### Finding a crystal with a given minimum direct gap among crystals that contain indium

This search looks through 11 crystals that contain indium for a minimum direct gap of 2.641 eV, within 0.100 eV. I ran HSE03 calculations in VASP for one candidate after another. I took the structures from an earlier relaxation at the PBE level. For every candidate, the mean atomic mass was known beforehand. It is listed below.

| candidate | structure | mean atomic mass (u) |
|---|---|---|
| AlIn3As4 | P3m1 | 84 |
| Y3GaIn2N6 | P4mm | 54 |
| ScInN2 | Pmmn | 47 |
| ScIn3O6 | R3 | 49 |
| In2O3 | R-3c | 56 |
| ScGa2InO6 | P-3m1 | 40 |
| YSc2Al2InN6 | C2 | 36 |
| ScInSi2O7 | C2 | 30 |
| Ga3InAs3P | Pmm2 | 72 |
| Y3AlIn2N6 | P4mm | 51 |
| In3SbP2 | I-4m2 | 88 |

I guide the choice by a trend seen in earlier results for crystals that contain indium: those with a higher mean atomic mass mostly have a smaller minimum direct gap.

My first calculation was for Y3AlIn2N6. It gave 1.217 eV. The result is below the target. Next came ScInSi2O7, with a lower mean atomic mass of 30 u, which gave 4.961 eV. By a linear estimate from the last two results, the target corresponds to a mean atomic mass near 43 u. The closest candidate left is ScGa2InO6, at 40 u. It gave 3.410 eV. The two latest results, joined by a straight line, point to a mean atomic mass of roughly 45 u. I chose ScInN2, whose mean atomic mass of 47 u is closest, and got 2.704 eV. This is the crystal the search was meant to find, and no further candidates need checking.